The task is to identify, among 15 crystals that contain carbon, a crystal whose bulk modulus equals 259.70 GPa within 10.00 GPa. Calculations are performed with MACE-MPA-0 in MACE for one candidate at a time. Earlier calculations provide the volume per atom for every candidate, and these values are collected in the table below.

```
candidate    structure  volume per atom (Å³)
TaNb3C4           C2/m                  11.4
HfSi5C6             Pm                  11.4
Si2Ge3Pb2C        Pmm2                  22.8
Ti2NbCN2          Imm2                  10.1
Si6PbC7            R3m                  11.7
Ge2SnPb3C2        Pmm2                  24.3
TiNbC2           P-3m1                  11.3
ZrTaCN            P3m1                  11.7
Nb2V2CN3          Imm2                  10.1
HfTaC2           P-6m2                  13.7
Si5Ge5C2          P3m1                  18.0
Si7Ge7SnC          R3m                  21.0
ZrHf2TiC2N2     P4/mmm                  11.7
HfTiC              R3m                  14.7
CrMo3C2N2        P-3m1                   9.7
```

For crystals that contain carbon, earlier results indicate that a larger volume per atom mostly comes with a lower bulk modulus, so the next candidate is picked accordingly.

The first candidate is TaNb3C4, for which the bulk modulus comes out as 346.58 GPa. Since the result lies above the target, we turn to a crystal with a larger volume per atom, namely HfTiC at 14.7 Å³. It gives 143.07 GPa. From the last two results on a straight line, the target lies at about 12.8 Å³ in volume per atom. The run on HfTaC2 (13.7 Å³) gives 255.24 GPa. Since the value falls inside the tolerance, the search ends here with this crystal as the one sought.